It is to be found which of 11 crystals of four elements reaches a bulk modulus of 133.75 GPa to within 6.00 GPa. For this, SevenNet-0+D3(BJ) calculations in SevenNet 0.13.0 are run on one candidate at a time. Values of formation energy from earlier calculations are given below for each candidate.

| candidate | formation energy (eV/atom) |
|---|---|
| Sc2SiGeO7 (C2/m) | -2.9531 |
| Si2GeSnO8 (Cmm2) | -2.1856 |
| ZnGaTlO4 (R3m) | -1.3923 |
| Ga4GeSb2Te (Cm) | -0.0942 |
| Sc2TiSiO7 (Cm) | -3.3078 |
| LiTa2CuO6 (R-3) | -2.4087 |
| Mg2Zn5Te6S (R3m) | -0.5423 |
| LaBiI2O2 (P4mm) | -2.1183 |
| Zn2Cd2SeS3 (R3m) | -0.7011 |
| Mg2SiSnO6 (R3) | -2.4978 |
| In4Cu3AgS8 (C2) | -0.4990 |

For crystals of four elements, it is known from earlier results that a higher formation energy mostly goes with a lower bulk modulus. Candidates are chosen with this in mind.

A first calculation was made for Mg2Zn5Te6S, giving 46.27 GPa. Since the result was too low, LaBiI2O2 was chosen next for its lower formation energy of -2.1183 eV/atom. A value of 31.81 GPa was obtained. Contrary to the rule of thumb, LaBiI2O2 gave a value further from the target, which shows that the formation energy does not decide the matter alone. The search was then continued. To bring the result up, a candidate with a lower formation energy is needed. The next calculation is for Sc2TiSiO7, with a formation energy of -3.3078 eV/atom, and gives 131.19 GPa. The result matches the target, 133.75 GPa, and this crystal is accepted. The search is completed after three runs.